Which biaxial strain in the (0001) plane brings the strain normal to the plane of GaAs (wurtzite) to 1.2 %? We accept results within 0.1 %. Each run is done with GPAW 26.7.0 at the PBE level. The list of possible settings is fixed: -3, -1.5, +1.5 and +3 %. Runs at other settings are not possible.

Run 1 is at +1.5 % and gives -0.5 %.

So far the result is too low. From physics, a crystal that is stretched in a plane usually gets thinner across it. The next setting is chosen on the side this points to. -3 % gives 1.2 %. This meets the target. At -3 %, the value is 1.2 %, after two runs in total.